We determine the isotropic strain at which PbSe (rock salt) attains a band gap of 0.12 eV to within 0.02 eV, using PBEsol in the unnamed code. No setting other than -1.5, -1, -0.5, 0, +0.5, +1, +1.5, +2, +2.5 and +3 % can be sampled.

At -1.5 %, the initial calculation yields 0.00 eV. The opening run at the edge of the range produced a value that is too low. With one side excluded, the search continues at +1 %, which yields 0.27 eV. Linear estimation from the two latest runs gives about -0.39 %. The nearest available setting is -0.5 %, which returns 0.11 eV. The result is close enough to the target of 0.12 eV, so no further runs are needed.